# MgMnSeO (Cm): setting the volume per atom by biaxial strain in the (010) plane

Our goal here: a volume per atom of 15.821 Å³ for MgMnSeO (Cm), within 0.030 Å³, by choosing the right biaxial strain in the (010) plane. All runs are done with PBE in Quantum ESPRESSO 7.5. Calculations are limited to this set: -1, 0, +1 and +2 %.

Our starting point is +1 %, with a result of 15.592 Å³. We know that stretching a crystal usually gives it more volume. With the current value too low, that points towards +2 %, and the run there gives 15.831 Å³.

This value is close enough to the target, and we stop after two runs. Between the runs, an interpolation puts exactly 15.821 Å³ at roughly +1.96 %.